Target: mean nearest-neighbour distance of 2.443 Å for Mo2SbS2 (P2_1/m), within 0.001 Å. Setting to vary: biaxial strain in the (001) plane. Calculations with PBEsol in VASP. We can compute at -3, -2, -1 and 0 % and at no other settings.

Run 1, at -3 %, gives 2.425 Å.

Value too low at this point. Stretching a crystal usually moves its atoms apart, so we try -2 % next. The run gives 2.431 Å.

From a straight line through the last two results: about 0.0 %. Nearest setting, 0 %, gives 2.443 Å.

The result is within the tolerance. The search is finished after three runs.